# Crystals that contain germanium and the search for a wanted band gap

Which of 14 crystals that contain germanium has a band gap of 3.93 eV, within 0.20 eV? We calculate the band gap with HSE03 in VASP, one candidate at a time. A relaxation with PBEsol precedes these calculations and fixes the crystal structures.

We know the mean atomic mass of all candidates in advance, as the table below shows.

| candidate | mean atomic mass (u) |
|---|---|
| Ge2SnTe2Se (Cm) | 99.7 |
| GeSnTe2 (P2/m) | 111.6 |
| SiGeN2O (P2_1) | 28.9 |
| BaAlGeH (P3m1) | 59.5 |
| GeSnTe2 (Pm) | 111.6 |
| SiGeSn2O8 (Cmm2) | 38.8 |
| ZrSiGeO6 (P2) | 32.0 |
| SiGe (P-6m2) | 50.4 |
| CoGe (P2_13) | 65.8 |
| SiGe7 (P3m1) | 67.1 |
| ZrPtGe (half-Heusler) | 119.6 |
| Hf3GeO8 (C2) | 61.3 |
| GeO2 (I4_1/amd) | 34.9 |
| Ge6Te2Se3S (Cm) | 80.0 |

The choice of the next candidate follows a trend seen in earlier results for crystals that contain germanium: a higher mean atomic mass mostly comes with a smaller band gap. We take SiGeN2O first and obtain a band gap of 5.02 eV. This result is too high, so we turn to a crystal with a higher mean atomic mass: SiGeSn2O8, whose mean atomic mass is 38.8 u. It gives 3.06 eV. A linear estimate from the last two results places the target near a mean atomic mass of 34.4 u. We take GeO2, the closest of those left at 34.9 u, and obtain 3.98 eV. This crystal matches the target 3.93 eV and ends the search after three runs.